This search examines 13 crystals that contain silicon for a longitudinal speed of sound of 6.9 km/s, with a tolerance of 0.2 km/s. Each candidate is calculated individually with PBEsol, using VASP. Earlier calculations provide the mean nearest-neighbour distance for every candidate, as given in the following table.

| candidate | structure | mean nearest-neighbour distance (Å) |
|---|---|---|
| SrSi2 | R-3m | 2.70 |
| AlSiCN | P3m1 | 1.85 |
| ZrNiSi | Pnma | 2.46 |
| ScPdSi | Pnma | 2.57 |
| Si2N2O | Cmc2_1 | 1.67 |
| ZrTaSi2 | R-3m | 2.59 |
| HfNbSi | Ima2 | 2.64 |
| Ti4AlSiN2 | P-6m2 | 2.23 |
| Mg2SiSnAs4 | I-4 | 2.46 |
| Si4GeSnN8 | Pm | 1.76 |
| Si3C5 | P-43m | 1.73 |
| NbFeCoSi | F-43m | 2.51 |
| Li4Al4Si3Ge | P-43m | 2.56 |

Since earlier results for crystals that contain silicon show a lower longitudinal speed of sound mostly where the mean nearest-neighbour distance is larger, the candidates are chosen with this in view. The first candidate is HfNbSi, with a calculated longitudinal speed of sound of 5.8 km/s. This is too low, so a crystal with a smaller mean nearest-neighbour distance is taken next. The choice is ZrNiSi, with a mean nearest-neighbour distance of 2.46 Å, and it gives 6.9 km/s. For ZrNiSi the result is 6.9 km/s, sufficiently close to 6.9 km/s, and the search concludes after two runs.